The question here is which biaxial strain in the (0001) plane gives WN (WC type) a density of 15.70 g/cm³, within 0.03 g/cm³. I calculated it with optB88-vdW in CP2K. I have -1.2, 0, +1.2 and +2.4 % to choose from when setting up runs, and nothing in between.

I began with 0 % and got 15.91 g/cm³. The result so far is too high. Since stretching a crystal usually lowers its density, I moved to +1.2 %, which gives 15.68 g/cm³.

The target of 15.70 g/cm³ is met within the tolerance, and the search stops. Interpolated between runs, 15.70 g/cm³ falls at roughly +1.10 %.